# A worked example: biaxial strain in the (001) plane and the maximum zone-centre phonon frequency without LO shift of MgAl3B8 (Pmmm)

Here we search for one setting. What biaxial strain in the (001) plane brings the maximum zone-centre phonon frequency without LO shift of MgAl3B8 (Pmmm) to 948.6 cm⁻¹? We accept any result within 0.7 cm⁻¹. The runs use the unnamed code with PBEsol. The answer must come from the settings we can actually run. Those are 0, +1.2, +2.4 and +3.6 %, and only those.

First try: 0 %. This gives 962.1 cm⁻¹. We started at the extreme setting. The value was too high. So we can only move in one direction, and +1.2 % comes next. It gives 954.8 cm⁻¹. From a straight line through the last two results, we expect the target near +2.2 %. The nearest setting on offer is +2.4 %. There we get 950.2 cm⁻¹. Right direction, too small a step. We continue to +3.6 %. There the value is 948.4 cm⁻¹. The result lies within the tolerance. The search is over after four runs.

The runs above are summarised below. Read the table from top to bottom to follow the order of work.

| strain (%) | max. phonon at Γ, no LO shift (cm⁻¹) |
|---|---|
| 0 | 962.1 |
| 1.2 | 954.8 |
| 2.4 | 950.2 |
| 3.6 | 948.4 |